Sought: the biaxial strain in the (110) plane that gives TiN (rock salt) a volume per atom of 9.28 Å³ ± 0.01 Å³. Method: GFN1-xTB. Program: tblite. Calculations are available only at -0.5, 0, +0.5 and +1 %.

Run 1: 0 %, result 9.17 Å³. It is known that stretching a crystal usually gives it more volume. As the value so far is too low, the search continued with +1 %. The result was 9.28 Å³. This satisfies the tolerance for the target value 9.28 Å³, and the search ends after two runs.